# Selection of films that contain aluminium by electron affinity

Which of 13 films that contain aluminium has an electron affinity of 2.898 eV, within 0.100 eV? The electron affinity is calculated for one candidate at a time with vdW-DF-C09 in SIESTA. Before these calculations, the structures were relaxed with PBEsol. Earlier calculations provide the band gap for every candidate, as shown below.

| candidate | crystal structure | film | band gap (eV) |
|---|---|---|---|
| AlInCu2O4(010) | C2/m | 7.6 Å | 0.33 |
| AlGa5N6(10-10) | P31m | 14.3 Å | 2.16 |
| Al3Ga2AsP4(11-20) | R3m | 5.8 Å | 0.35 |
| AlGa2SbAs2(100) | Pmn2_1 | 4.1 Å | 1.55 |
| Li3Al2GaO6(010) | C2/m | 4.3 Å | 2.40 |
| AlB3PN3(010) | Cm | 5.6 Å | 1.65 |
| Al2O3(0001) | R-3c | 8.7 Å | 4.94 |
| Li4TaAlO6(010) | Amm2 | 15.5 Å | 3.14 |
| AlGa3AsP3(11-20) | R3m | 9.7 Å | 0.85 |
| Sc4AlN5(100) | I4/m | 13.9 Å | 0.42 |
| Al2Ga2P3Cl3(100) | C2 | 20.5 Å | 1.24 |
| ScAlO3(11-20) | R3c | 5.1 Å | 3.68 |
| ScAlN2(11-20) | P3m1 | 8.3 Å | 2.22 |

Among films that contain aluminium, a larger band gap has mostly gone with a smaller electron affinity in earlier results. The choice of candidates follows this rule.

1. Starting with AlGa5N6(10-10), the result is 3.825 eV.
2. Too high, so the search turns to a larger band gap, choosing ScAlO3(11-20) (3.68 eV), which gives 2.848 eV.

It is thus the crystal sought, found after two runs.